For Al2InSb3 (P3m1), the aim is a minimum direct gap of 0.32 eV within 0.01 eV, reached by varying the strain along [1-100] under uniaxial stress. The runs use AM05 in Quantum ESPRESSO. The crystal structures were relaxed beforehand with PBE. Calculations are available only at the settings 0, +0.5, +1 and +1.5 %.

At +0.5 %, the initial run gives 0.38 eV.

As the value exceeds the target and the direction of change is not yet known, a further run at +1.5 % is made. It yields 0.32 eV. With the result inside the tolerance, the search is complete after two runs.